Calculations with PBE in VASP were made to find at which share of Cs replaced by Rb the mean nearest-neighbour distance of Cs4PbCl6 (R-3c) would come to 3.145 Å, with a tolerance of 0.004 Å. No settings other than 0, 12.5, 62.5, 75 and 100 % could be used for the runs.

Starting at 100 %, the calculation gave 3.088 Å. A value that was too low came from the first run, which had used the outermost setting. This left settings on a single side, and the run with 75 % that came next gave 3.105 Å.

The last two runs, joined by a straight line, pointed to about 16 %. The next run was therefore made at 12.5 %, the nearest setting available, and gave 3.146 Å. This result met the target of 3.145 Å within the tolerance, which ended the search after three runs.